Calculations with HSE06@PBE in GPAW are run on 8 crystals of space group I4/mcm that contain fluorine, one after the other, until one has a band gap of 4.7 eV within 0.2 eV. Relaxation of the structures was done earlier with PBEsol, not with the method used here.

The candidates and their known mean atomic mass are listed here.

| candidate | mean atomic mass (u) |
|---|---|
| NaHF2 | 15.50 |
| LiHF2 | 11.49 |
| KAuF4 | 52.01 |
| AlTlF4 | 51.23 |
| KBrF4 | 32.50 |
| KHF2 | 19.53 |
| CsHF2 | 42.98 |
| KAgF4 | 37.16 |

The choice is guided by earlier results for crystals of space group I4/mcm that contain fluorine. In these, the band gap is mostly smaller where the mean atomic mass is higher.

1. We start with CsHF2, which gives 8.8 eV.
2. The value is above the target, so we pick a higher mean atomic mass. KAuF4 has 52.01 u and gives 4.6 eV.

This crystal is the one that was looked for.